Question: at which thickness of a film with (11-20) faces does the work function of HfNbCN (R3m) reach 3.629 eV, within 0.020 eV? Calculations with r2SCAN in the unnamed code answer it. The geometries are those relaxed beforehand with PBE. Runs are possible only at 4.8, 6.4, 8 and 9.6 Å.

The first try uses 9.6 Å and yields 3.270 eV. The first run uses the setting at one end of the range and gives a value that is too low. Only settings on one side remain, so 6.4 Å comes next. It gives 3.533 eV. The change points the right way but falls short. We continue to 4.8 Å and get 3.617 eV. The value falls within the tolerance. No further run is needed.

All runs described above appear here in the order of their execution.

```
thickness (Å),work function (eV)
9.6,3.270
6.4,3.533
4.8,3.617
```